Search over 13 crystals that contain zirconium for a mean nearest-neighbour distance of 2.2552 Å, within 0.0300 Å. Method: HSE06. Program: the unnamed code. One candidate per run. The mean atomic mass of each candidate is already known:

```
candidate	mean atomic mass (u)
ZrVO4 (Pc)	34
MgZr2O5 (Cmcm)	36
ZrTaSi (P4/nmm)	100
Zr2S (P6_3/mmc)	72
ZrHfTiAlN (Pmma)	72
ZrHf2C3 (I4/mmm)	81
ZrHf3N4 (Pmmm)	85
ZrPtGe2 (P4/nmm)	108
ZrTa3Si2 (Fmm2)	115
ZrSn3O8 (Cm)	48
ZrMnIrGe (F-43m)	103
Zr4CN3 (I4/mmm)	52
ZrHf3C4 (Cmmm)	84
```

Among crystals that contain zirconium, those with a higher mean atomic mass mostly have a larger mean nearest-neighbour distance. The search uses this.

1. The search starts with MgZr2O5. The result is 2.0208 Å.
2. That is too low. So the next candidate has a higher mean atomic mass: Zr4CN3, with 52 u. It gives 2.2804 Å.

That matches 2.2552 Å. Search done after two runs.